This entry tracks a search over pressure for AlPt (P2_13). The target is a density of 12.931 g/cm³ within 0.020 g/cm³, and each run uses MEAM in LAMMPS. Available settings for the runs: 0, 2, 4 and 8 GPa, and no others.

A first run is made at 0 GPa and gives 12.713 g/cm³.

Result too low at this point. It is known that pressure raises the density. Following that, 2 GPa was tried and gave 12.827 g/cm³.

Drawing a straight line through the two latest results puts the target at about 3.8 GPa, so 4 GPa is used as the nearest available setting. Result: 12.937 g/cm³.

Close enough to 12.931 g/cm³. Done after three runs.